The question addressed is which of 11 crystals that contain yttrium has a mean nearest-neighbour distance of 1.9785 Å, within 0.0300 Å. The mean nearest-neighbour distance is calculated one candidate at a time with PBEsol in GPAW. The following table gives the mean atomic mass, already known, for each candidate.

```json
[
  {"candidate": "LaYCuS4 (I4mm)", "mean atomic mass (u)": 60},
  {"candidate": "KYSn2O6 (Fm-3m)", "mean atomic mass (u)": 46},
  {"candidate": "NaYAsBr (P4/mmm)", "mean atomic mass (u)": 67},
  {"candidate": "YAl8Ru4 (I4/mmm)", "mean atomic mass (u)": 55},
  {"candidate": "LiYZn4Ge4 (P4mm)", "mean atomic mass (u)": 65},
  {"candidate": "KYHf2O6 (Amm2)", "mean atomic mass (u)": 58},
  {"candidate": "YTlBr4 (Cmmm)", "mean atomic mass (u)": 102},
  {"candidate": "Y2ScAlO6 (R-3)", "mean atomic mass (u)": 35},
  {"candidate": "YNbCoAu (Amm2)", "mean atomic mass (u)": 109},
  {"candidate": "Y2AlSi2 (Immm)", "mean atomic mass (u)": 52},
  {"candidate": "YTaO4 (P2/c)", "mean atomic mass (u)": 56}
]
```

The selection is guided by a trend seen in earlier results for crystals that contain yttrium: where the mean atomic mass is higher, the mean nearest-neighbour distance is mostly larger as well.

A first calculation was made for NaYAsBr, giving 2.8585 Å.

That is too high, so the next candidate should have a lower mean atomic mass: Y2ScAlO6, with a mean atomic mass of 35 u. It gives 1.9869 Å.

This crystal is therefore taken to be the one sought, and the search is concluded after two runs.